Calculations with HSE06 in VASP 6.6.1 serve to find the strain along [1-100] under uniaxial stress at which the band gap of WN2 (P-6m2) equals 1.711 eV within 0.004 eV. Before these calculations, the structures were relaxed with PBEsol. No settings other than -1, 0, +1 and +2 % were accessible to the calculations.

The search starts at 0 %, which gives 1.704 eV. With the value too low and only one run so far, a second run at -1 % is needed. It yields 1.723 eV. Neither -1 % nor 0 %, adjacent among the available settings, gives a result within the tolerance, although the target of 1.711 eV lies between them. The better of the two is 0 %, with 1.704 eV. A straight line through both results meets the target at roughly -0.4 %.